Among 14 crystals that contain vanadium, one with a bulk modulus of 164.5 GPa, within 7.0 GPa, is sought. The bulk modulus is calculated for one candidate at a time at the PET-MAD-S 1.6 level with UPET 0.3.1.

Earlier calculations provide the mean nearest-neighbour distance of every candidate, and these values are collected below.

```
candidate,structure,mean nearest-neighbour distance (Å)
Ta2Nb5VN8,P3m1,1.96
Ti3VAl2N2,P3m1,2.23
TiVSi4,F222,2.49
TaVN2,Pmm2,2.14
NbVPC,P-6m2,2.23
Hf2NbVN4,P-1,2.14
ScHfVW2Mo,Cm,2.80
NbVC,I-4m2,2.04
TaNb2V3N6,P-6,1.97
Ti3V3Al2C4,P-3m1,2.17
Sc6VTe2,P-62m,2.86
TiVGe2,R-3m,2.51
HfV4C3,P6_3/mmc,2.15
TaVSi,P3m1,2.53
```

Candidates are selected on the basis that, for crystals that contain vanadium, earlier results mostly link a larger mean nearest-neighbour distance with a lower bulk modulus. TaVN2 is calculated first and gives 293.7 GPa. The result lies above the target, and the next candidate is therefore ScHfVW2Mo, whose mean nearest-neighbour distance is larger at 2.80 Å. A value of 161.8 GPa is obtained. This result is within the tolerance, so this crystal was identified as the one sought.